Setting the lattice parameter a of RuSe2 (Pa-3) through control of share of Ru replaced by Ir

The aim is to find the share of Ru replaced by Ir that brings the lattice parameter a of RuSe2 (Pa-3) to 6.0372 Å within 0.0030 Å, using MACE-MPA-0 calculations performed in MACE 0.3.16. The available runs are restricted to the settings 0, 25, 50, 75 and 100 %.

The first run, at 75 %, gives 6.0503 Å. As the value is too high and its dependence on the setting is not yet known, the next run is placed at 25 %. It gives 6.0254 Å.

The last two results, joined by a straight line, reach the target at roughly 49 %. At 50 %, the nearest available setting, the result is 6.0354 Å. This meets the target within the tolerance, and the search is concluded.